Aim: find the strain along [0001] under uniaxial stress at which Mg2ZnO3 (P-3m1) has a volume per atom of 9.97 Å³, within 0.01 Å³. Calculations with PBE in VASP. Available settings for the runs: 0, +1, +2 and +3 %. No other values can be run.

Starting at 0 %, the result is 9.79 Å³. With the value too low, +2 % is taken next, since stretching a crystal usually gives it more volume. Obtained: 9.91 Å³.

From a linear estimate through the last two points, the target lies at about +3.0 %. The nearest setting available is +3 %, which gives 9.97 Å³. The target was 9.97 Å³, and this result is within tolerance. Done.